This section searches 11 crystals that contain tin for one whose density of states near the Fermi level equals 0.392 states/eV per atom, allowing a deviation of 0.010 states/eV per atom. Each candidate is calculated separately in tblite 0.8.0 with GFN1-xTB. The mean atomic mass of each candidate is already known and is listed in the following table.

```
candidate  structure  mean atomic mass (u)
Ge7Sn           Amm2                    78
GeSnC8           R3m                    29
Si6SnC3           Cm                    32
SiGe6Sn           Cm                    73
Si5Ge2Sn        P3m1                    51
Si4Ge5Sn         R3m                    59
Si4Ge4SnC         Cm                    53
Ge4SnC3         P3m1                    56
Si3Ge3SnC       P3m1                    54
Ge6SnC          P3m1                    71
Si3Ge3SnC         Pm                    54
```

The choice of candidates draws on earlier results for crystals that contain tin, which indicate that a higher mean atomic mass mostly goes together with a lower density of states near the Fermi level.

1. The calculation for Si3Ge3SnC (Pm), taken first, gives 0.263 states/eV per atom.
2. Since the result falls short of the target, the next candidate is chosen with a lower mean atomic mass. This is GeSnC8, with a mean atomic mass of 29 u, and its calculation yields 0.390 states/eV per atom.

The deviation from the target lies within the tolerance. This crystal is accordingly the one sought, found after two runs.